Selection of a crystal with a required ionisation energy from films that contain silicon

The aim is to identify, among 14 films that contain silicon, one whose ionisation energy equals 4.9 eV within 0.1 eV. Each candidate is calculated separately in GPAW 26.7.0 using r2SCAN. Earlier calculations provide the band gap for every candidate, as given in the following table.

```
candidate,crystal structure,film,band gap (eV)
Mg2Si(111),antifluorite,3.7 Å,1.17
Si3Ge2Sn(11-20),P3m1,"8.1 Å, H-capped",1.44
SiGe(0001),P-6m2,"6.5 Å, H-capped",1.29
Si2N2O(010),Cmc2_1,11.1 Å,3.75
Si5Ge(100),Imm2,"7.8 Å, H-capped",1.41
SiGeO4(100),Cmmm,9.1 Å,3.37
ZrSiC2(10-10),P6_3mc,14.2 Å,0.24
MgSiO3(11-20),R3c,9.7 Å,4.44
CdSiTeC(11-20),R3m,3.9 Å,1.62
Si2GeSnC2(11-20),P3m1,3.5 Å,1.13
Si2Ge3Sn(100),Pmn2_1,"8.1 Å, H-capped",1.40
WMoSi2C4(11-20),P3m1,4.6 Å,0.29
SiSn(010),Imm2,"3.7 Å, H-capped",1.90
Si3GeSn2(11-20),P3m1,"8.2 Å, H-capped",1.22
```

Earlier results for films that contain silicon show that those with a larger band gap mostly have a higher ionisation energy. This trend guides the choice of the next candidate. Calculated first, SiSn(010) gives an ionisation energy of 5.1 eV. That is too high, so the next candidate has a smaller band gap: CdSiTeC(11-20), at 1.62 eV. It gives 5.5 eV. The result for CdSiTeC(11-20) runs against the expected trend, moving away from the target. The band gap therefore offers only partial guidance, and the search continues. With the value too high, Si2GeSnC2(11-20) is chosen next for its smaller band gap of 1.13 eV. The calculation returns 5.2 eV. From the last two results, a linear estimate suggests a band gap of about 0.64 eV. The nearest candidate still available is WMoSi2C4(11-20), with a band gap of 0.29 eV. It returns 4.9 eV. The deviation from the target is within the tolerance, which identifies this crystal as the one sought.